Candidates from a set of 10 crystals of space group P3m1 are calculated one at a time with PBE+D3(BJ) in VASP 6.6.1, until one shows a volume per atom of 22.176 Å³ within 0.500 Å³. The table below lists the mean atomic mass of each candidate, which is known beforehand.

| candidate | mean atomic mass (u) |
|---|---|
| Hf3Se2S4 | 91.29 |
| W2Sn2SeS7 | 75.71 |
| Bi3Sb3Te4Se2 | 138.38 |
| Pt2Sn2SeS7 | 77.58 |
| HfTaVTe6 | 130.66 |
| Mo4SeS7 | 57.27 |
| AgAuI2 | 139.66 |
| Ga2In2SeS3 | 68.03 |
| Ge3Se4S2 | 66.43 |
| Mo2TeS3 | 69.28 |

In earlier results for crystals of space group P3m1, the volume per atom is mostly larger where the mean atomic mass is higher. This guides which candidate we examine next.

For Mo2TeS3, the first candidate, we obtain a volume per atom of 18.763 Å³. Being below the target, this points to a crystal with a higher mean atomic mass, and Hf3Se2S4, at 91.29 u, yields 22.411 Å³. With this result, the search finds the crystal that matches the target of 22.176 Å³.